# Which of the crystals of two elements has the wanted effective hole mass

There are 8 crystals of two elements to choose from. We want one whose effective hole mass is 0.49 mₑ, within 0.01 mₑ, and we calculate one candidate at a time with r2SCAN+rVV10 in VASP 6.6.1. Before these calculations, each structure had been relaxed with r2SCAN+D3(BJ). For every candidate, the minimum direct gap is already known from earlier calculations. Here they are.

```
candidate	minimum direct gap (eV)
SI (Aea2)	1.829
BiBr (C2/m)	0.944
WS2 (P6_3/mmc)	1.896
SnO (Pmn2_1)	2.327
BiCl (C2/m)	0.797
BiI (C2/m)	0.955
As2Se3 (Pnma)	0.951
SiBr4 (P2_1/c)	4.711
```

Among crystals of two elements, a larger minimum direct gap has mostly gone with a larger effective hole mass in earlier results. This helps us decide which candidate to try.

First in line is SI. The calculated effective hole mass is 0.64 mₑ.

The value is above the target. We therefore choose BiI, which has a smaller minimum direct gap of 0.955 eV, and obtain 0.49 mₑ.

BiI gives 0.49 mₑ, and the target is met. In all, two runs were needed.